The question is at which shear strain between [110] and [001] the mean nearest-neighbour distance of Cd5Te4Se (I-4) reaches 2.7108 Å, within 0.0007 Å. Calculations with bond-order in LAMMPS answer it. No runs can be made at settings other than 0, +2.25, +4.5 and +6.75 %.

The search starts at +6.75 %. The result is 2.7085 Å. The first run used a setting at one end of the range. Its result was too low. Only settings on one side now remain. The next run uses +4.5 %. It gives 2.7122 Å. The settings +4.5 % and +6.75 % are neighbours in the range. The target of 2.7108 Å lies between their results. Neither result is within the tolerance. The closer one is +4.5 %, with 2.7122 Å. A straight line between the two results reaches the target at about +5.4 %.